The aim here is to find the biaxial strain in the (0001) plane that gives BeTe (wurtzite) a band gap of 2.86 eV within 0.02 eV. All calculations were done with G0W0@LDA in ABINIT. Prior to these calculations, the crystal structures were relaxed with PBE. Only -3.6, -2.4, -1.2 and 0 % can be used as settings.

The first run, at 0 %, gives 3.10 eV.

First run: an extreme setting, and the value is too high. There is nothing further out in that direction, so the search moves the other way. −2.4 % gives 2.85 eV. This falls within the tolerance, which ends the search after two runs.